The search concerns 16 films that contain silicon, of which one with a work function of 3.98 eV (within 0.05 eV) is wanted. Each work function is calculated separately with PBEsol in GPAW 26.7.0. The table below lists the mean nearest-neighbour distance of the candidates as known from earlier calculations.

\begin{tabular}{lrrr}
\hline
candidate & crystal structure & film & mean nearest-neighbour distance (Å) \\
\hline
FePdSi4(11-20) & R-3m & 5.6 Å & 2.30 \\
NbSi2(0001) & P6\_222 & 10.9 Å & 2.57 \\
MoSiC2(11-20) & R3m & 7.7 Å & 1.89 \\
TiTaSi2Ge2(110) & F222 & 8.5 Å & 2.54 \\
Y2AlSi2(100) & Immm & 8.1 Å & 2.65 \\
TaWSi3Ge(010) & Amm2 & 9.2 Å & 2.58 \\
Pd2SiGe(100) & Pmn2\_1 & 3.5 Å & 2.33 \\
TiSi2(100) & Fddd & 7.1 Å & 2.46 \\
NbW2Si6(001) & Fmmm & 6.8 Å & 2.55 \\
ZrTiSi4(110) & F222 & 4.2 Å & 2.46 \\
Re2Si(001) & I4/mmm & 9.5 Å & 2.50 \\
Si3Ge3C2(11-20) & P3m1 & 5.0 Å & 2.05 \\
Ta3Si5Ge(001) & C2 & 6.6 Å & 2.61 \\
HfCo2Si(110) & P4/mmm & 7.9 Å & 2.42 \\
Si3Ge4C(11-20) & P3m1 & 5.6 Å & 2.24 \\
Si2GeSnC2(100) & Imm2 & 9.3 Å & 2.01 \\
\hline
\end{tabular}

It is known from earlier results for films that contain silicon that the work function is mostly smaller when the mean nearest-neighbour distance is larger. The search is directed accordingly.

The first candidate is Y2AlSi2(100), for which a work function of 3.69 eV is obtained.

This is too low, so a crystal with a smaller mean nearest-neighbour distance is taken next: TiSi2(100), with 2.46 Å. It gives 3.99 eV.

The target is met by this crystal, so no further candidates are examined.